**Searching crystals that contain lead for a target volume per atom**

Among 13 crystals that contain lead, we looked for a volume per atom of 23.1 Å³, within 0.8 Å³. The volume per atom was computed with SevenNet-0 in SevenNet 0.13.0 for one candidate at a time. The mean atomic mass of each candidate is known and given in the table.

| candidate | structure | mean atomic mass (u) |
|---|---|---|
| HfRuPb2O6 | C2/m | 79.00 |
| Si5Ge3PbC3 | Cm | 50.13 |
| BaTi2PbO6 | I4mm | 53.63 |
| Pd8SiPb3 | P-6m2 | 125.09 |
| Ba2CaNb4PbO12 | I4/mmm | 54.28 |
| BaSn2PbO6 | P4/nbm | 67.79 |
| Sn2PbC3 | P3m1 | 80.11 |
| La4PbSb2 | I-42d | 143.77 |
| BaGe2PbO6 | P4/mmm | 58.58 |
| HfPbO3 | P6_3/mmc | 86.74 |
| CaTiBePb2 | P4/nmm | 102.27 |
| Mg5PbSe3S3 | Cm | 55.15 |
| Cs2HgPbBr6 | P4/mmm | 115.30 |

For crystals that contain lead, earlier results show that the volume per atom is mostly larger where the mean atomic mass is higher. The search made use of this.

HfPbO3 was calculated first. It gives 15.0 Å³. To raise the result, we chose Cs2HgPbBr6, whose mean atomic mass is higher (115.30 u). This gives 40.1 Å³. A straight line through the last two results puts the target at a mean atomic mass of about 95.96 u. Of the remaining candidates, CaTiBePb2 comes nearest (102.27 u). It gives 23.3 Å³. This crystal meets the target of 23.1 Å³, and the search ends.